We wish to identify which of 11 crystals of space group Amm2 that contain nitrogen comes within 0.1 eV of a band gap of 1.7 eV. Each candidate is calculated separately in CP2K 2026.2 with LDA. All structures had been relaxed beforehand, using rev-vdW-DF2.

To guide the search we use the mean atomic mass, which is known for each candidate and shown in the following table.

```
candidate  mean atomic mass (u)
B7SbN8                    19.34
AlBN2                     16.45
ScB7N8                    14.54
AlB5N6                    13.76
InB7N8                    18.91
B2SbN3                    30.90
ScB2N3                    18.10
InB2N3                    29.74
AlB2N3                    15.10
InBN2                     38.41
ScBN2                     20.95
```

To choose among the candidates, we can draw on earlier results for crystals of space group Amm2 that contain nitrogen. In these, crystals with a higher mean atomic mass mostly have a smaller band gap.

Our starting candidate is B2SbN3, whose band gap is found to be 0.0 eV.

The result falls short of the target. Following the rule of thumb, we move to a lower mean atomic mass and calculate ScB2N3, whose mean atomic mass is 18.10 u. The result is 0.3 eV.

The result lies below the target. We therefore turn to ScB7N8, which has a lower mean atomic mass of 14.54 u, and obtain 1.6 eV.

Since the value lies within the tolerance, this is the crystal we set out to find. In total the search required three runs.